Among 11 crystals of three elements, the aim is to find one with a bulk modulus of 189.40 GPa, within 6.00 GPa. The bulk modulus is calculated with PET-OMat-S in UPET 0.3.1, one candidate at a time. Earlier calculations give the volume per atom of each candidate. The values are listed below.

```
candidate	structure	volume per atom (Å³)
TaNb4N5	I4/mmm	11.045
MnZnGe	P4/nmm	14.841
Hf3WO8	P-4m2	11.009
Nb3GeN	Cmcm	14.813
Mn2CoNi	P4/mmm	12.047
ZrTiN2	P4/mmm	11.024
Co2IrSn3	Cmmm	18.219
TaCoSn	half-Heusler	17.670
CuPd2Sb	P3m1	17.419
Ti7NiSi8	Pm	14.620
Zr2Rh3Mo	R-3m	17.015
```

In crystals of three elements, the bulk modulus and the volume per atom have mostly varied in opposite directions in earlier results. The search relies on this tendency when choosing candidates.

MnZnGe is calculated first. The result is 107.27 GPa.

Since the result is too low, a candidate with a smaller volume per atom is chosen. Hf3WO8 has a volume per atom of 11.009 Å³ and gives 187.12 GPa.

This is the crystal that was looked for. No further candidate needs to be examined.